This search covers 13 crystals of space group Cm. The goal is a band gap of 1.507 eV, within 0.200 eV. Each candidate is calculated in turn with GLLB-SC in GPAW. Before these calculations, all structures had been relaxed with PBE. Below is the mean atomic mass of each candidate, known before the search.

```json
[
  {"candidate": "Ga2AsP", "mean atomic mass (u)": 61},
  {"candidate": "AlGa5P6", "mean atomic mass (u)": 47},
  {"candidate": "SiGe2PbSe5", "mean atomic mass (u)": 86},
  {"candidate": "Si7GeSn2", "mean atomic mass (u)": 51},
  {"candidate": "Mg2CdHgTe4", "mean atomic mass (u)": 109},
  {"candidate": "HfSi4C5", "mean atomic mass (u)": 35},
  {"candidate": "MgZn5S6", "mean atomic mass (u)": 45},
  {"candidate": "Sc2AlGaO6", "mean atomic mass (u)": 28},
  {"candidate": "Al2Ga3InN6", "mean atomic mass (u)": 38},
  {"candidate": "Si3Ge3SnC", "mean atomic mass (u)": 54},
  {"candidate": "SrZrO3", "mean atomic mass (u)": 45},
  {"candidate": "Ca2Mg4Bi3Sb", "mean atomic mass (u)": 93},
  {"candidate": "MgZnO2", "mean atomic mass (u)": 30}
]
```

Candidates are chosen with one trend in mind. In earlier results for crystals of space group Cm, those with a higher mean atomic mass mostly show a smaller band gap. Candidate one is MgZn5S6. Its calculated band gap is 3.770 eV. The result is above the target. The next candidate should have a higher mean atomic mass. That is Ga2AsP, at 61 u, which gives 1.515 eV. This matches the target of 1.507 eV within the tolerance. The search ends with this crystal.